### A crystal with a given formation energy among crystals that contain niobium

Goal: a formation energy of -1.301 eV/atom ± 0.100 eV/atom among 12 crystals that contain niobium. Candidates are calculated one by one (AM05, SIESTA).

Earlier calculations give the mean nearest-neighbour distance of each candidate:

| candidate | mean nearest-neighbour distance (Å) |
|---|---|
| Sr2ZrNbO6 (I4/m) | 2.147 |
| HfNb2N3 (P4/mmm) | 2.192 |
| NbP (P6_3/mmc) | 2.431 |
| NbMo2 (CdI2 type) | 2.675 |
| NbWO4 (Cmmm) | 1.993 |
| NbSiC2 (P3m1) | 1.970 |
| NaLiTaNbS6 (R3) | 2.411 |
| BaSrTiNbO6 (F-43m) | 2.160 |
| TiNb2Cu6Pt (P4mm) | 2.558 |
| LiNb2O5 (Cmcm) | 1.919 |
| NbN (NiAs type) | 2.221 |
| Rb2KTaNb2O9 (P3m1) | 2.091 |

The choice is guided by earlier results for crystals that contain niobium: a larger mean nearest-neighbour distance mostly means a higher formation energy. Start with HfNb2N3: -1.539 eV/atom. Too low. Next is NaLiTaNbS6, whose mean nearest-neighbour distance is larger (2.411 Å). Result: -1.093 eV/atom. A straight line through the last two results puts the target at a mean nearest-neighbour distance of about 2.309 Å. Nearest among those left is NbN (2.221 Å), which gives -1.314 eV/atom. This crystal is therefore the answer, found after three runs.